For ZrTiCu2 (Amm2), we look for the biaxial strain in the (100) plane that gives a volume per atom of 15.79 Å³, accepting a deviation of 0.02 Å³. The runs are done with GPAW at the PBEsol level. The runs can only be carried out at the following settings: -1.6, -0.8, 0, +0.8 and +1.6 %.

We begin with +0.8 %, which yields 15.68 Å³.

Known from physics: stretching a crystal usually gives it more volume. With the current value too low, the search moves to +1.6 % and obtains 15.80 Å³.

The result is within the tolerance, which completes the search. In total we made two runs.